Goal: find the biaxial strain in the (100) plane at which AgPb3 (I4/mmm) has an in-plane stress of -0.26 GPa (±0.04 GPa). All runs used EAM in LAMMPS 22 Jul 2025. Runs are only available at -1.5, -0.75, +0.75 and +1.5 %.

At -0.75 % the result is -0.17 GPa. The value is too high, and since more stretching needs more tensile stress, the next run uses -1.5 %. It gives -0.39 GPa. -1.5 % and -0.75 % sit next to each other and their results straddle -0.26 GPa, but both fall outside the tolerance. The nearer one is -0.75 %, at -0.17 GPa. A linear estimate between them gives roughly -1.06 %.